### Finding the biaxial strain in the (001) plane that gives Ga5InN6 (Cm) a target volume per atom

At what biaxial strain in the (001) plane does the volume per atom of Ga5InN6 (Cm) come to 11.783 Å³, within 0.010 Å³? To find out, we ran LDA calculations in CP2K at several settings. The settings open to us are -1.5, -1, -0.5 and 0 %, and no runs are possible in between.

Starting from 0 %, the result is 11.846 Å³.
Our current value is too high. Physics points the way here: stretching a crystal usually gives it more volume. Following that, we moved to −0.5 % and obtained 11.784 Å³.
That is close enough to the target of 11.783 Å³, and no further runs are needed.